### NaLiI6O16 (P-4): solving for the pressure that yields a given density

This search looks for the pressure that brings the density of NaLiI6O16 (P-4) to 5.25 g/cm³ within 0.06 g/cm³, using the unnamed code with PBE. The settings available for a run are 0, 2.5, 5 and 10 GPa, and nothing in between.

To begin, we calculate at 10 GPa. The result is 5.70 g/cm³. The result so far is too high. Since pressure raises the density, the next run moves to 2.5 GPa, which gives 4.88 g/cm³.

A straight line through the last two runs reaches the target at about 5.9 GPa. The nearest available setting is 5 GPa, which gives 5.24 g/cm³. Since the value is within the tolerance, the workflow stops at this point.